### Selecting one of the crystals of three elements by its minimum direct gap

Target: a minimum direct gap of 2.251 eV, within 0.080 eV, among 14 crystals of three elements. Method: LDA in CP2K, one candidate per run. The following values of formation energy come from earlier calculations on the candidates.

| candidate | structure | formation energy (eV/atom) |
|---|---|---|
| GaInS2 | P3m1 | −0.672 |
| Al3GaS6 | Cm | −1.121 |
| RbTlO2 | R-3m | −1.214 |
| ScInO3 | R3c | −2.837 |
| Al8As3P5 | Pm | −0.575 |
| Sn2CO6 | C2 | −1.428 |
| Al2Cd2Se5 | P-3m1 | −0.647 |
| ScSbO4 | I4_1/amd | −2.252 |
| ScAl3N4 | Pm-3m | −1.694 |
| Zn2SeS | Cm | −0.801 |
| MoSeS | C2/m | −0.895 |
| Na4SnO3 | Cc | −1.516 |
| CdPbI4 | R-3m | −0.945 |
| In2Ge2O5 | P-3m1 | −1.238 |

In earlier results for crystals of three elements, those with a higher formation energy mostly had a smaller minimum direct gap. This trend is used to decide which candidate to try next.

1. Candidate 1 is Al2Cd2Se5, giving 0.299 eV.
2. The value is too low. We move to a lower formation energy and take ScInO3 (−2.837 eV/atom), which gives 2.850 eV.
3. Joining the last two results by a straight line gives a formation energy of roughly −2.323 eV/atom for the target. The nearest candidate left is ScSbO4 (−2.252 eV/atom), and it gives 2.187 eV.

This crystal is the one that was looked for, so the search ends here.